The task: find, among 11 films that contain yttrium, a crystal whose surface energy is 0.61 J/m², within 0.09 J/m². Each candidate gets its own LDA calculation in VASP 6.6.1.

From earlier calculations, each candidate has the following mean nearest-neighbour distance:

| candidate | crystal structure | film | mean nearest-neighbour distance (Å) |
|---|---|---|---|
| YSc2N3(10-10) | P-3m1 | 8.4 Å | 2.0798 |
| YAgSe2(11-20) | P3m1 | 8.3 Å | 2.5908 |
| YClO(101) | P4/nmm | 9.9 Å | 2.3674 |
| LaYO3(010) | P2_1/m | 7.5 Å | 2.2020 |
| YAlO3(11-20) | P3m1 | 8.3 Å | 1.8659 |
| LaY(11-20) | WC type | 7.1 Å | 3.4068 |
| LaYSc2O6(010) | Cm | 6.8 Å | 2.0324 |
| YB4(100) | P4/mbm | 7.0 Å | 1.8395 |
| YAs(001) | rock salt | 17.5 Å | 2.8232 |
| LuYN2(110) | P4/mmm | 9.5 Å | 2.2831 |
| YSn3(111) | Cu3Au type | 8.0 Å | 3.1601 |

Among films that contain yttrium, a larger mean nearest-neighbour distance mostly goes with a lower surface energy, according to earlier results. This guides our next pick.

The first candidate is YAs(001). It gives 0.85 J/m². Since the value lies above the target, we move to a larger mean nearest-neighbour distance and take YSn3(111), at 3.1601 Å. It yields 0.56 J/m². So this is the crystal we want. The search takes two runs in total.